The task was to find which of 10 crystals that contain fluorine had an electronic permittivity of 2.751, within 0.070. The electronic permittivity was calculated with r2SCAN in the unnamed code for one candidate at a time. The geometries came from an earlier relaxation with PBE.

Earlier calculations had given the band gap for every candidate. The values were as follows.

| candidate | band gap (eV) |
|---|---|
| LiAgF2 (R-3m) | 2.2 |
| KGaF4 (I-4m2) | 6.0 |
| Pb2BrClF2 (P4mm) | 3.5 |
| Tl2SnF6 (P-3m1) | 4.9 |
| KAlF4 (I-4m2) | 7.2 |
| KInF4 (I-4m2) | 4.7 |
| LiAgF2 (I-42d) | 1.8 |
| LiInTl2F6 (Fm-3m) | 4.5 |
| LiAgF2 (Pmn2_1) | 1.7 |
| Cs2SnF6 (P-3m1) | 6.2 |

We used a trend seen in earlier results for crystals that contain fluorine: a larger band gap mostly went with a lower electronic permittivity. The search began with LiInTl2F6. Its electronic permittivity was calculated as 2.942. With the result too high, we chose Tl2SnF6, whose band gap of 4.9 eV was larger. Its calculation gave 2.726. This was the crystal in question, found after two runs.